Which of 12 crystals that contain magnesium has a density of 7.99 g/cm³, within 0.20 g/cm³? We calculate the density one candidate at a time with SevenNet-0 in SevenNet 0.13.0. Each candidate's mean atomic mass is given here:

```
candidate          mean atomic mass (u)
MgZn6CdO8 (Pm)                       41
Lu2MgGa (Heusler)                   111
MgZn2GeO4 (P-42m)                    36
LuYMgO4 (I4mm)                       50
MgZnCl4 (Cmmm)                       39
Mg2SO (P4/mmm)                       24
YMgScO4 (Aem2)                       32
CaMgZn2O4 (P-42m)                    32
MgZnTe2 (R3m)                        86
MgPbS2 (R3m)                         74
MgHfB4 (Pmmm)                        41
MgMoO4 (Cmcm)                        31
```

Earlier results for crystals that contain magnesium show that a higher mean atomic mass mostly goes with a higher density. This guides the choice.

First candidate: MgHfB4, with 6.92 g/cm³.

Since the result is too low, the next candidate has a higher mean atomic mass: LuYMgO4, at 50 u, giving 6.95 g/cm³.

Below target. MgPbS2 has a higher mean atomic mass, 74 u, and gives 4.33 g/cm³.

MgPbS2 does not follow the rule of thumb and lands further off. The mean atomic mass is not the whole story. We go on. Since the result is too low, the next candidate has a higher mean atomic mass: Lu2MgGa, at 111 u, giving 7.94 g/cm³.

Lu2MgGa meets the target with 7.94 g/cm³. The search took four runs.